The task is to find which of 15 films with (11-20) faces has an ionisation energy of 4.1 eV, within 0.1 eV. The ionisation energy is calculated for one candidate at a time, with r2SCAN+rVV10 in the unnamed code.

For each candidate, the band gap is known from previous calculations. The table collects these values.

```
candidate,crystal structure,film,band gap (eV)
SrCaCu2P2(11-20),P-3m1,4.0 Å,1.015
BaMg2As2(11-20),P-3m1,11.2 Å,1.395
Zn4TeSe2S(11-20),P3m1,10.0 Å,2.154
In2O3(11-20),R-3c,5.5 Å,1.286
NaCoO2(11-20),R-3m,10.1 Å,0.519
CdPbSeS(11-20),R3m,8.3 Å,1.996
Si5Ge(11-20),P3m1,"5.9 Å, H-capped",1.698
ZnS(11-20),wurtzite,7.7 Å,3.239
MgZn3O4(11-20),P3m1,6.6 Å,2.201
SrTa2O6(11-20),P-31m,10.6 Å,4.678
MgZnO2(11-20),R3m,6.5 Å,2.348
Y2ScGaN4(11-20),R3m,8.2 Å,0.983
RbPb2AsBr2(11-20),P-6m2,6.4 Å,0.806
Si2Ge(11-20),P3m1,"5.8 Å, H-capped",1.719
LaY3O6(11-20),P3m1,3.7 Å,3.252
```

Earlier results for films with (11-20) faces show a trend. Those with a larger band gap mostly have a higher ionisation energy. This guides the choice. The rule applies only to films with (11-20) faces. A first calculation for MgZnO2(11-20) gives 5.7 eV. The result is too high. Next comes Y2ScGaN4(11-20), with a smaller band gap of 0.983 eV. Its value is 3.3 eV. The last two results define a straight line. It reaches the target at a band gap of roughly 1.438 eV. BaMg2As2(11-20), at 1.395 eV, is the nearest remaining crystal. It yields 4.1 eV. That is the crystal looked for. No further candidates are needed.